The task: find the biaxial strain in the (010) plane at which the band gap of Zn2Al3GaO8 (Cm) comes to 2.71 eV, within 0.01 eV. The runs use PBE+D4 in CP2K 2026.2. All structures come from an earlier relaxation with LDA. We may pick from -4.5, -3, -1.5 and 0 %. No other setting can be run.

We start at 0 %. The result is 2.48 eV. Because the first run sat at the end of the range and came out too low, only one side can be searched. −3 % is tried next. It yields 2.62 eV. Draw a straight line through the last two results. It hits the target at about −4.9 %. We run the nearest setting, −4.5 %, and get 2.71 eV. That is close enough to 2.71 eV. The search stops after three runs.